### Which of the crystals that contain boron has the wanted band gap?

The task is to find, among 10 crystals that contain boron, a crystal whose band gap is 2.369 eV to within 0.100 eV. I run RPBE calculations in GPAW for one candidate after another. The following table lists the mean nearest-neighbour distance for every candidate, as known from earlier calculations.

| candidate | structure | mean nearest-neighbour distance (Å) |
|---|---|---|
| Ga2BSbP2 | P3m1 | 2.35 |
| ScBO3 | R-3c | 1.55 |
| BSb | CsCl type | 2.78 |
| B2SbAs | P-4m2 | 2.17 |
| BP | wurtzite | 1.98 |
| K2ZrAlBO6 | R3m | 1.85 |
| InB2N3 | Cm | 1.58 |
| Y2Re4Si2BC | C2/m | 2.24 |
| Ge2B13 | R-3m | 1.82 |
| AlBP2 | P3m1 | 2.11 |

I choose the next candidate using a trend from earlier results: in crystals that contain boron, a larger mean nearest-neighbour distance mostly comes with a smaller band gap.

I begin the search with Ga2BSbP2 and obtain a band gap of 0.000 eV. The value falls short of the target, so I move to Ge2B13, whose mean nearest-neighbour distance of 1.82 Å is smaller. The calculation gives 0.000 eV. That is too low, so I turn to a crystal with a smaller mean nearest-neighbour distance: ScBO3, whose mean nearest-neighbour distance is 1.55 Å. It gives 4.125 eV. A straight line through the last two results puts the target at a mean nearest-neighbour distance of about 1.66 Å. Of the crystals left, InB2N3 comes nearest, with 1.58 Å, and it gives 2.341 eV. With this crystal I have found the one with 2.369 eV, after four runs in all.